Which biaxial strain in the (001) plane gives Ga3Fe (P4_2/mnm) a volume per atom of 15.16 Å³, within 0.02 Å³? Each run is a PET-OMAD-S+D3(BJ) calculation in UPET. Only the settings -1, 0, +1 and +2 % are open for runs.

The first run, at 0 %, gives 14.90 Å³.
So far the result is too low. Because stretching a crystal usually gives it more volume, the search moves to +2 %. The result there is 15.17 Å³.
This meets the target within the tolerance, and no further runs are needed.